The task is to identify which of 9 crystals of space group P2_1 has a minimum direct gap within 0.1 eV of 1.2 eV, calculating the minimum direct gap with r2SCAN in VASP for one candidate at a time. Crystal structures were taken from earlier PBEsol relaxations. The following table gives the known mean atomic mass of every candidate.

```
candidate   mean atomic mass (u)
AlInAsN3                      43
Na5InSe2S2                    45
YNbO4                         41
WMoS6                         59
NbAlO4                        31
ScAlInN3                      38
Ir2SbAsS2                    108
AlGaInN3                      42
SiGeO4                        27
```

Among crystals of space group P2_1, a higher mean atomic mass has mostly gone with a smaller minimum direct gap in earlier results, and the search uses this as a guide.

Candidate 1, NbAlO4, yields 3.1 eV. Since the value is above the target, the next candidate has a higher mean atomic mass: WMoS6 at 59 u, giving 1.2 eV. The search therefore ends: this is the crystal sought.